Our question is simple to state: what pressure brings the minimum direct gap of MgH2O2 (P-3m1) to 6.665 eV, to within 0.030 eV? Calculations with HSE06@PBE in GPAW will tell us. The geometry of each crystal comes from an earlier relaxation with r2SCAN+D3(BJ), a separate method. Runs are available at 0, 1.5, 3 and 6 GPa and at no other settings.

The first run, at 0 GPa, gives 6.503 eV. The value from the first run, made at the end of the range, is too low. The remaining settings all lie on one side, so 3 GPa comes next. It yields 6.784 eV.

A linear estimate from the last two runs points to about 1.7 GPa. The nearest setting available is 1.5 GPa, and there the result is 6.652 eV. This is within the tolerance of the target, so the search ends here after three runs.